Problem: find the shear strain between [1-100] and [11-20] for which the mean nearest-neighbour distance of ZrHfC2 (R-3m) equals 2.300 Å within a tolerance of 0.001 Å. Calculations use PET-OMAD-S in UPET. Consider only 0, +1.12, +2.25 and +3.38 %, since runs at any other setting are not possible here.

Start with 0 %. The result is 2.314 Å. The first value is too high, and it was obtained at an end of the range. Only one direction is left. Setting +2.25 % gives 2.299 Å. The value is accepted. In total, two runs were made. The exact value 2.300 Å corresponds, by interpolation between runs, to about +2.10 %.